We sought the biaxial strain in the (001) plane at which the density of VClO (Pmmn) reaches 3.56 g/cm³, within 0.01 g/cm³, using r2SCAN+D3(BJ) calculations in VASP 6.6.1. The accessible settings are restricted to -2.4, -1.6, -0.8 and 0 %.

A first calculation at 0 % yielded 3.48 g/cm³.

So far the result is too low. It is known that stretching a crystal usually lowers its density. The search therefore moves to -0.8 %. There the value is 3.50 g/cm³.

A further step in the same direction, to -1.6 %, gave 3.53 g/cm³.

From the last two runs, a linear estimate puts the target at about -2.40 %. The run at the nearest setting, -2.4 %, yielded 3.56 g/cm³.

This meets the tolerance. In total, the search required four runs.

The table that follows reports each run in the order of calculation.

| strain (%) | density (g/cm³) |
|---|---|
| 0 | 3.48 |
| -0.8 | 3.50 |
| -1.6 | 3.53 |
| -2.4 | 3.56 |